### Share of Pd replaced by Ru as a control parameter for the Debye temperature of Pd (fcc)

The aim was to identify the share of Pd replaced by Ru at which Pd (fcc) has a Debye temperature of 449.20 K, within 10.00 K. To this end, PBEsol calculations were carried out with VASP 6.6.1. Only the settings 0, 25, 50, 75 and 100 % could be sampled in the calculations.

A first run at 25 % gave 390.72 K. The first result is below the target, so a second point at 0 % was calculated to find the direction of change. A value of 283.02 K was obtained. A linear estimate based on the last two results places the target near 39 %. The closest available setting is 50 %, at which 443.59 K was obtained. This is within the tolerance, and the search was therefore ended.